# Finding the biaxial strain in the (110) plane at which VClF2 (P4/mmm) reaches a target volume per atom

For VClF2 (P4/mmm), the aim is to find the biaxial strain in the (110) plane at which the volume per atom comes to 18.26 Å³, within 0.01 Å³, using PBE calculations in GPAW. Within this work, runs are possible at 0, +0.5, +1 and +1.5 % and at no other settings.

Starting at 0 %, the calculation gives 18.07 Å³. It is known that stretching a crystal usually gives it more volume. With the present value too low, the next run therefore uses +0.5 %, which yields 18.16 Å³. According to a linear estimate from the last two runs, the target lies near +1.06 %. The closest available setting, +1 %, gives 18.26 Å³. Since this result is close enough to the target of 18.26 Å³, the search ends.